### Searching among crystals that contain sulfur for a prescribed minimum direct gap

To identify which of 10 crystals that contain sulfur reaches a minimum direct gap of 2.1 eV within 0.1 eV, the minimum direct gap is calculated candidate by candidate with LDA+SOC as implemented in GPAW. Prior to these calculations, the structures were relaxed with r2SCAN. The following table gives the mean atomic mass of every candidate, which is known in advance.

\begin{tabular}{lrr}
\hline
candidate & structure & mean atomic mass (u) \\
\hline
Al2Cu2TeS3 & C2 & 50.6 \\
KMg2InS4 & I-42m & 41.3 \\
Ge3TeSeS & P3m1 & 76.1 \\
AlGaCu2Se2S2 & C2 & 55.7 \\
Al2CuAuS4 & I-4 & 55.3 \\
AgGaS2 & I-42d & 60.4 \\
ZnCd3S4 & P3m1 & 66.4 \\
Ga2CuAuS4 & I-4 & 66.0 \\
Mg2InAgS4 & I-42m & 49.9 \\
LiMg2InS4 & I-42m & 37.3 \\
\hline
\end{tabular}

The choice of candidates was guided by earlier results for crystals that contain sulfur, according to which those with a higher mean atomic mass mostly show a smaller minimum direct gap.

The first crystal examined is AgGaS2, and its minimum direct gap is 0.9 eV.

This result is too low, so a crystal with a lower mean atomic mass is taken next: KMg2InS4, with a mean atomic mass of 41.3 u. It gives 2.1 eV.

This crystal meets the target within the tolerance and is thus the one being looked for.